Problem: find the pressure for which the change in volume per atom of Li2AuSn (F-43m) is -5.8 %, within 0.3 %. Method: calculations with PBEsol, carried out in VASP 6.6.1. We are restricted to runs at 1.5, 3, 4.5 and 6 GPa.

Starting at 3 GPa, we obtain -4.0 %. Since the result is too high and one point alone does not give a direction, a second run follows at 4.5 GPa. The result is -5.7 %. Since this value lies within the tolerance, no further run is needed.